Question: for which shear strain between [0001] and [1-100] is the mean nearest-neighbour distance of ZnS (P6_3mc) equal to 2.3355 Å, within 0.0004 Å? I settle it with calculations at the Stillinger-Weber level in LAMMPS. Only the following settings can be computed: 0, +1.8, +3.6 and +5.4 %.

Starting at 0 %, I get 2.3409 Å. Starting from the extreme setting gave a value that is too high, so I move inward to +3.6 %. The result is 2.3353 Å.

This satisfies the tolerance, so no further run is needed. For exactly 2.3355 Å, interpolation between my runs gives about +3.47 %.